# Screening crystals of four elements for a chosen mean nearest-neighbour distance

The problem is to find which of 15 crystals of four elements has a mean nearest-neighbour distance of 2.838 Å, within 0.030 Å. The mean nearest-neighbour distance is calculated with PET-OMat-S in UPET 0.3.1, for one candidate at a time.

We have at our disposal the mean atomic mass of each candidate, listed in the table below.

```
candidate    structure  mean atomic mass (u)
Zn5Te2Se2S          Cm                  77.2
BaSrTi2O6         Amm2                  41.7
Ti2TaPd3Ge3       Amm2                  90.4
CsRbTl2Cl6       F-43m                  84.0
LaNbSi2O8        I-4m2                  34.7
BaZn4Pb7S12         Pm                  93.1
ZrTiMoC          P-6m2                  61.8
GaIn3Bi3As        Pmm2                 139.5
La2TiCoO6        Fm-3m                  48.1
MnFeCo3Ni3        Pmm2                  58.0
ZnIn2SnP4        I-42m                  67.2
La2ScRuO6       P4/mmm                  52.0
Ca2TiRuO6       P4/mmm                  32.5
Hf4Sn2CN         P-3m1                 122.2
NaScNi4Si2       P-6m2                  44.9
```

The choice is guided by a tendency seen in earlier results for crystals of four elements: a higher mean atomic mass mostly goes with a larger mean nearest-neighbour distance.

We begin with ZnIn2SnP4, for which the calculation gives 2.475 Å.

Too low a value calls for a higher mean atomic mass. The next candidate is Ti2TaPd3Ge3, at 90.4 u, and it yields 2.572 Å.

The value lies below the target, which points to a crystal with a higher mean atomic mass. For Hf4Sn2CN, with 122.2 u, the result is 2.462 Å.

Contrary to the guide, the value for Hf4Sn2CN departs from the target. The mean atomic mass does not account for everything, and the search is continued. As the result is too low, we proceed to GaIn3Bi3As, whose mean atomic mass of 139.5 u is higher. The calculation gives 2.821 Å.

The result matches the target of 2.838 Å within the tolerance, so this is the crystal we were looking for.